Selection among crystals that contain magnesium by band gap

This search looks for a crystal with a band gap of 1.189 eV, within 0.200 eV, among 8 crystals that contain magnesium. Each candidate is calculated separately with PBE+D4 as implemented in CP2K. Structural relaxation preceded the calculations and was carried out with r2SCAN.

For each candidate, the mean atomic mass is known in advance. The values are as follows.

| candidate | structure | mean atomic mass (u) |
|---|---|---|
| Mg2SiO4 | Pbam | 20.10 |
| Mg2SiO4 | Pnma | 20.10 |
| Mg3CdO4 | Pm-3m | 31.17 |
| Mg2SiO4 | spinel | 20.10 |
| MgO | rock salt | 20.15 |
| MgZn3O4 | I-42m | 35.56 |
| MgCd3O4 | Pm-3m | 53.19 |
| MgCdO2 | P4/mmm | 42.18 |

For crystals that contain magnesium, earlier results indicate that the band gap is mostly smaller where the mean atomic mass is higher. This trend is used to select the next candidate.

MgO is calculated first. Its band gap is 4.814 eV. As the result lies above the target, MgCdO2 is chosen next for its higher mean atomic mass of 42.18 u. It yields 0.381 eV. The last two results, taken on a straight line, reach the target at a mean atomic mass of approximately 38.16 u. The candidate closest to this value is MgZn3O4 (35.56 u), for which the result is 1.290 eV. The value is within the tolerance of the target, so this is the crystal that was looked for, and three runs were needed.